A search over crystals that contain silicon for a set mean nearest-neighbour distance

This example searches among 11 crystals that contain silicon. The goal is a mean nearest-neighbour distance of 2.7225 Å, within 0.0400 Å. Each run calculates one candidate with PBEsol in VASP.

The mean atomic mass is known in advance for each crystal. Here are the values.

| candidate | structure | mean atomic mass (u) |
|---|---|---|
| Sr2Mn2SiGe | Pmm2 | 64 |
| Si5C | I-4m2 | 25 |
| GdRu3Si2 | P6/mmm | 86 |
| Si2SnS3O3 | P1 | 35 |
| Ti5AlSiC3 | R3m | 33 |
| SiGeSn2O8 | C2 | 39 |
| ZnSiP2 | P-4m2 | 39 |
| SiSn3Pb2 | P3m1 | 133 |
| Si3Ge6Sn5 | R3m | 80 |
| TiMoSi2 | Pmn2_1 | 50 |
| VW2Si6 | C2/m | 65 |

Among crystals that contain silicon, a higher mean atomic mass mostly goes with a larger mean nearest-neighbour distance. This is known from earlier results, and it guides our choice. The search begins with Ti5AlSiC3, which gives 2.2255 Å. The value falls short of the target. Next is Si3Ge6Sn5, with a higher mean atomic mass, namely 80 u. The calculation gives 2.5131 Å. This is too low. So we pick a crystal with a higher mean atomic mass: GdRu3Si2, with 86 u. It gives 2.5349 Å. We are too low. A crystal with a higher mean atomic mass should help. SiSn3Pb2 has 133 u and gives 2.7435 Å. This matches the target of 2.7225 Å, so this crystal is the answer.